Setting the transverse strain of SiGeSn2 (P-4m2) by variation of strain along [110] under uniaxial stress

The question is at which strain along [110] under uniaxial stress the transverse strain of SiGeSn2 (P-4m2) reaches 0.15 %, within 0.03 %. Calculations with PBE in CP2K 2026.2 are used to answer it. It should be recorded that runs were possible at -1, -0.5, +0.5 and +1 % and at no other settings.

Starting at +0.5 %, the calculation yielded -0.15 %. Since the value so far is too low and a crystal that is stretched in one direction usually shrinks across it, the search continued with -0.5 %. This run gave 0.16 %. The target is thus met within the tolerance, and the search concludes.